### Locating the strain along [1-100] under uniaxial stress at which La2SeCl2F2 (R-3m) reaches a target transverse strain

La2SeCl2F2 (R-3m): the strain along [1-100] under uniaxial stress is sought at which the transverse strain equals -0.9 % within 0.1 %. Runs use rVV10 in the unnamed plane-wave code. The available settings are limited to -2.4, -1.2, +1.2 and +2.4 %.

Run 1 at -1.2 % yields 0.5 %. The result so far is too high, and a crystal that is stretched in one direction usually shrinks across it. This points to +2.4 %, which gives -0.9 %. This meets the target of -0.9 % within tolerance, so no further runs are needed.